The task is to find, among 9 crystals of space group Immm, a crystal whose formation energy is -1.13 eV/atom, to within 0.06 eV/atom. Each candidate is calculated in turn with PBE in VASP.

The table below lists the mean nearest-neighbour distance of each candidate, taken from earlier calculations.

| candidate | mean nearest-neighbour distance (Å) |
|---|---|
| Zr2TiN3 | 2.219 |
| Li2PdO2 | 1.971 |
| CoPt2Si6 | 2.367 |
| NiPd2Si6 | 2.400 |
| GaSbTe3 | 3.029 |
| Sc3In2N5 | 2.270 |
| Mg2HgO3 | 2.125 |
| TiRu2GeO8 | 1.933 |
| Ni4PtSi10 | 2.370 |

Since earlier results for crystals of space group Immm show that a larger mean nearest-neighbour distance mostly goes with a higher formation energy, we can use the mean nearest-neighbour distance to guide the choice. First we calculate Mg2HgO3 and obtain -1.74 eV/atom. Below the target: a larger mean nearest-neighbour distance is needed, and NiPd2Si6, at 2.400 Å, gives -0.24 eV/atom. A straight line through the last two results puts the target at a mean nearest-neighbour distance of about 2.237 Å. Of the remaining candidates, Zr2TiN3 comes nearest, with 2.219 Å, and gives -1.71 eV/atom. Joining the last two results with a straight line points to a mean nearest-neighbour distance near 2.290 Å. The closest remaining candidate is Sc3In2N5, at 2.270 Å, which yields -0.99 eV/atom. After four runs, it is worth taking stock. The rule behind the search, together with the values computed so far, places the wanted mean nearest-neighbour distance between 2.219 Å and 2.270 Å. None of the candidates left to try has a value in that interval, so the search stops at this point. Of the crystals computed, Sc3In2N5 came closest, at -0.99 eV/atom.